We screen 12 films with (11-20) faces for an ionisation energy of 6.1 eV, within 0.1 eV, calculating one candidate after another with HSE06@PBE in GPAW 26.7.0. Before the calculations, each structure was relaxed with PBE. From earlier calculations, the candidates have the following band gaps.

<table>
<tr><th>candidate</th><th>crystal structure</th><th>film</th><th>band gap (eV)</th></tr>
<tr><td>K4ZnP2(11-20)</td><td>R-3m</td><td>11.3 Å</td><td>1.152</td></tr>
<tr><td>ZnCdTeSe(11-20)</td><td>P3m1</td><td>6.5 Å</td><td>2.512</td></tr>
<tr><td>Zn2CdSe3(11-20)</td><td>P3m1</td><td>8.3 Å</td><td>2.459</td></tr>
<tr><td>LiO(11-20)</td><td>P6_3/mmc</td><td>4.7 Å</td><td>4.135</td></tr>
<tr><td>ZnSe(11-20)</td><td>wurtzite</td><td>8.1 Å</td><td>2.994</td></tr>
<tr><td>GaAlSb2(11-20)</td><td>R3m</td><td>13.2 Å</td><td>1.174</td></tr>
<tr><td>LiGaS2(11-20)</td><td>R3m</td><td>7.2 Å</td><td>4.028</td></tr>
<tr><td>SnPbTeS(11-20)</td><td>R3m</td><td>6.6 Å</td><td>0.789</td></tr>
<tr><td>KYS2(11-20)</td><td>R-3m</td><td>4.1 Å</td><td>4.084</td></tr>
<tr><td>RbKGeF6(11-20)</td><td>P3m1</td><td>8.8 Å</td><td>7.531</td></tr>
<tr><td>Ga3AsP2(11-20)</td><td>P3m1</td><td>7.9 Å</td><td>1.858</td></tr>
<tr><td>PbSbAsO6(11-20)</td><td>P312</td><td>7.8 Å</td><td>3.973</td></tr>
</table>

Among films with (11-20) faces, a larger band gap has mostly gone with a higher ionisation energy in earlier results. The search uses this as a guide.

We start with SnPbTeS(11-20), which gives 4.7 eV.

To raise the result, ZnCdTeSe(11-20) is chosen for its larger band gap of 2.512 eV. It gives 6.2 eV.

With the target of 6.1 eV met within tolerance, this crystal ends the search. In total, two runs were made.